At which biaxial strain in the (0001) plane does the maximum zone-centre phonon frequency without LO shift of Pb2SeS (R-3m) come to 185 cm⁻¹, within 1 cm⁻¹? To answer this, PBEsol calculations are run in VASP at several settings. Only the settings 0, +1.5, +3 and +4.5 % can be computed.

The starting point is 0 %, and the result there is 189 cm⁻¹. With the first run at the edge of the available settings already too high, the search can only continue in one direction. It proceeds to +1.5 %, where the result is 185 cm⁻¹. This value matches 185 cm⁻¹ within the tolerance, which ends the search.